A value of the biaxial strain in the (110) plane is sought for which La4Rh3 (I-43d) has a volume per atom of 26.66 Å³, within 0.02 Å³. The volume per atom is calculated with PBE using GPAW. Calculations are available only at the settings 0, +0.5, +1 and +1.5 %.

The initial run is carried out at 0 % and gives 26.31 Å³. Because stretching a crystal usually gives it more volume, a value that is too low indicates on which side the search should continue. Accordingly, +1 % is tried next, and 26.54 Å³ is obtained. From a straight line through the two latest points, the target is expected at about +1.52 %. A run at +1.5 %, the nearest possible setting, gives 26.66 Å³. With this result inside the tolerance, the search is complete after three runs.

All runs are summarised in the following table, in chronological order.

```
strain (%)	volume per atom (Å³)
0	26.31
1	26.54
1.5	26.66
```